# Screening crystals of space group R3 by minimum direct gap

The question was which of 13 crystals of space group R3 has a minimum direct gap of 2.90 eV, to within 0.10 eV. I calculated the minimum direct gap for one candidate at a time with PBE in VASP. Here are the volumes per atom of the candidates, as known from previous calculations:

```
candidate,volume per atom (Å³)
Na3VH6O7,9.83
Zn2GePbO6,11.44
MgZnSn2O6,11.80
Mg2TiGeS6,19.58
LuGa2InO6,11.76
Si3Ge3N8,10.65
NaLiNb2S6,20.98
Os4Si3Ge,14.11
NaLiTaNbSe6,23.89
MgCdGe2O6,10.94
ZrHfCd2O6,13.63
YAl3O6,9.88
Ta2AgHO6,12.93
```

Within crystals of space group R3, earlier results point to a smaller minimum direct gap for those with a larger volume per atom in most cases, so I used that as a guide. First up was NaLiTaNbSe6, at 0.70 eV. With the result too low, I turned to Os4Si3Ge, which has a smaller volume per atom (14.11 Å³), and obtained 0.51 eV. With Os4Si3Ge the search went backwards, despite the rule of thumb, so the volume per atom evidently isn't everything. Being below the target, this pointed towards a smaller volume per atom, so I took Na3VH6O7 next, with a volume per atom of 9.83 Å³, and got 3.92 eV. A straight line through the last two results puts the target at a volume per atom of about 11.11 Å³. Of those left, MgCdGe2O6 comes nearest with 10.94 Å³, and it gave 2.38 eV. Going by a straight line through the last two results, the target should lie at a volume per atom near 10.57 Å³. I chose Si3Ge3N8 (10.65 Å³), the closest of those not yet tried, and got 2.91 eV. This crystal fits the target, so no further candidates needed checking.